# Search over pressure for a chosen mean nearest-neighbour distance of LiCoO2 (R-3m)

For LiCoO2 (R-3m), the pressure is sought at which the mean nearest-neighbour distance comes to 1.966 Å (within 0.002 Å). Calculations with PBE in GPAW were used for this. Calculations can be carried out at 0, 5, 10 and 15 GPa only.

A first calculation was made at 10 GPa, giving 1.952 Å. The value so far is too low. Since pressure usually brings the atoms closer together, the next run uses 0 GPa, which gives 1.984 Å.

A linear estimate from the last two runs puts the target at about 5.6 GPa. The closest setting available, 5 GPa, was used and gives 1.967 Å. That lies within the tolerance, and no further runs were needed.